I looked for a crystal among 14 crystals of three elements with an effective hole mass of 1.33 mₑ, within 0.07 mₑ, calculating the effective hole mass for one candidate at a time with LDA in GPAW. The minimum direct gap of each candidate is known from earlier calculations and is listed below.

| candidate | minimum direct gap (eV) |
|---|---|
| HfRhAs (half-Heusler) | 0.5 |
| ZrPI (P3m1) | 1.6 |
| HfPdSn (half-Heusler) | 1.3 |
| LiScO2 (P4_12_12) | 4.3 |
| Ga2AsP (P-4m2) | 1.1 |
| TiCoP (half-Heusler) | 2.3 |
| Mg2ZnO3 (P-3m1) | 3.4 |
| ZrSiO4 (Pmmn) | 2.5 |
| Hf3Ge3N8 (P-6) | 1.6 |
| ZrIrSb (half-Heusler) | 1.9 |
| MoTeS (R3m) | 1.3 |
| ZrTiO4 (Cmmm) | 2.3 |
| Al3AsP2 (I-4m2) | 1.7 |
| LiScBr4 (Cmmm) | 1.9 |

Earlier results for crystals of three elements show that those with a larger minimum direct gap mostly have a larger effective hole mass. I used this to guide the choice of the next candidate.

Starting with Ga2AsP, I obtain 0.14 mₑ. The value is below the target. Moving to a larger minimum direct gap, I calculated TiCoP, whose minimum direct gap is 2.3 eV, and found 1.37 mₑ. That is within the tolerance of the target, and I stopped the search at this crystal.